# Screening crystals of space group R3m for their maximum zone-centre phonon frequency without LO shift

We look among 10 crystals of space group R3m for one with a maximum zone-centre phonon frequency without LO shift of 672 cm⁻¹, within 20 cm⁻¹. The maximum zone-centre phonon frequency without LO shift is calculated with optB88-vdW in SIESTA, one candidate after another.

Earlier calculations provide the bulk modulus of every candidate. These values are collected in the following table.

<table>
<tr><th>candidate</th><th>bulk modulus (GPa)</th></tr>
<tr><td>InBSbP</td><td>67.7</td></tr>
<tr><td>In2SeS</td><td>29.8</td></tr>
<tr><td>AlBP2</td><td>100.6</td></tr>
<tr><td>PdPtS2</td><td>64.8</td></tr>
<tr><td>Al2SeS</td><td>30.8</td></tr>
<tr><td>GaInS2</td><td>30.4</td></tr>
<tr><td>GaBAsP</td><td>90.2</td></tr>
<tr><td>Cd2AsI</td><td>28.8</td></tr>
<tr><td>Zn4TeSe3</td><td>60.5</td></tr>
<tr><td>GaBN2</td><td>225.0</td></tr>
</table>

For crystals of space group R3m, earlier results indicate that the maximum zone-centre phonon frequency without LO shift is mostly higher where the bulk modulus is higher. The choice of candidates follows this trend.

1. The first candidate is Zn4TeSe3. Its maximum zone-centre phonon frequency without LO shift is 243 cm⁻¹.
2. The result lies below the target, and we therefore turn to a crystal with a higher bulk modulus: AlBP2, whose bulk modulus is 100.6 GPa. It gives 693 cm⁻¹.
3. The linear estimate from the last two results is a bulk modulus of about 98.7 GPa. Among the remaining crystals, GaBAsP, with 90.2 GPa, is nearest, and its value is 695 cm⁻¹.
4. With GaBAsP the value moves away from the target, which shows that the bulk modulus is not the only factor. We carry on with the search. To bring the value down, the next candidate is InBSbP, with a lower bulk modulus, namely 67.7 GPa. Its result is 662 cm⁻¹.

This value lies within the tolerance of the target, so this crystal is the one we were looking for.